Calculations with PBEsol in the unnamed plane-wave code are used to find the biaxial strain in the (001) plane that brings the mean nearest-neighbour distance of BaCo2As2 (I4/mmm) to 2.5226 Å, within 0.0010 Å. Calculations can be done at 0, +1.5, +3 and +4.5 % and at no other setting.

A first calculation at +3 % yields 2.5131 Å. It is known that stretching a crystal usually moves its atoms apart. With the current value too low, the search continues at +4.5 %, which yields 2.5228 Å. This is within the tolerance, and the search ends. Interpolation between the runs places an exact value of 2.5226 Å at about +4.47 %.